To find the strain along [010] under uniaxial stress that gives TeH3CCl3 (P2_1/c) a transverse strain of 0.302 % (within 0.060 %), we ran a series of rev-vdW-DF2 calculations in VASP. Keep in mind that the calculations are available at -2, -1, +1 and +2 % and at no other settings.

Starting at -2 %, we obtain 0.692 %.

The current value is too high, and a crystal that is stretched in one direction usually shrinks across it. This points to -1 % as the next setting. The run gives 0.343 %.

That meets the target within the tolerance, which ends the search after two runs.